This section searches 9 crystals of space group P3m1 for an effective hole mass of 0.083 mₑ ± 0.007 mₑ. Calculations use GLLB-SC in GPAW 26.7.0, one candidate at a time. Before the property calculations, each structure was relaxed with LDA.

For each candidate, the minimum direct gap from earlier calculations is listed below.

| candidate | minimum direct gap (eV) |
|---|---|
| Zn4SeS3 | 3.11 |
| HgPbTeSe | 0.71 |
| Zn3TeS2 | 1.00 |
| ZnPbTeSe | 1.65 |
| Ge3TeSeS | 0.51 |
| MgZnSe2 | 3.08 |
| Si7SnC8 | 3.05 |
| CdPbTeSe | 1.75 |
| GaBSbP | 1.33 |

Earlier results for crystals of space group P3m1 show that those with a larger minimum direct gap mostly have a larger effective hole mass. This guides the choice of candidates.

Zn3TeS2 is calculated first. Result: 0.289 mₑ.

Too high. Next candidate with a smaller minimum direct gap: Ge3TeSeS (0.51 eV), result 0.083 mₑ.

This is the crystal being searched for, and the search ends.